## Screening crystals of space group Cm for a chosen Young's modulus

Using PET-OMat-S in UPET 0.3.1, we calculate the Young's modulus of 11 crystals of space group Cm one at a time until we find one that reaches 68 GPa within 10 GPa. Earlier calculations provide the mean nearest-neighbour distance for each of the candidates, and we collect these values in the table that follows.

\begin{tabular}{lr}
\hline
candidate & mean nearest-neighbour distance (Å) \\
\hline
AlGa2In3Te6 & 2.98 \\
Ti2VCr2N5 & 2.01 \\
AlGa2B3N6 & 1.65 \\
Si2Ge2PbC & 2.23 \\
Si8GeSnC2 & 2.14 \\
CoNiPt6Si8 & 2.37 \\
Si6Ge3C & 2.23 \\
Si5GeC4 & 1.86 \\
Ge2SnPbAs2P2 & 2.58 \\
Zr2Hf4CN5 & 2.26 \\
Al5AsP3N & 2.21 \\
\hline
\end{tabular}

Among crystals of space group Cm, a larger mean nearest-neighbour distance has mostly gone together with a lower Young's modulus in earlier results. We use this trend to decide which candidate to try next.

For the first candidate, AlGa2B3N6, the Young's modulus comes to 326 GPa. Since the result is too high, CoNiPt6Si8 comes next. Its mean nearest-neighbour distance of 2.37 Å is larger. The calculation gives 182 GPa. By a linear estimate from the last two results, the target should lie at a mean nearest-neighbour distance of about 2.94 Å. The candidate left that comes nearest is AlGa2In3Te6, with 2.98 Å, and its result is 45 GPa. Since the value is too low, the search turns to a smaller mean nearest-neighbour distance, choosing Ge2SnPbAs2P2 (2.58 Å). It gives 54 GPa. So the search comes to an end without finding the crystal. If the guiding rule holds, its mean nearest-neighbour distance ought to lie between 2.37 Å and 2.58 Å, and the results gathered so far agree with that, but no candidate we have not yet tried has a mean nearest-neighbour distance in this range. The closest value we obtained was 54 GPa, for Ge2SnPbAs2P2.